At what strain along [001] under uniaxial stress does the band gap of MgS (rock salt) come to 2.745 eV, give or take 0.009 eV? This search answers the question with PBE calculations run in FLEUR. Before these calculations, all structures were relaxed with a different method, PBEsol. Runs are available at 0, +1, +2 and +3 % and at no other settings.

The first run, at 0 %, gives 2.816 eV. With the first run at a limit of the range and its value too high, the remaining choices all lie on one side. The run at +2 % yields 2.689 eV. Fitting a straight line through the last two runs, we expect the target near +1.1 %. The closest setting available is +1 %, and there the result is 2.749 eV. With this result inside the tolerance, we stop after three runs.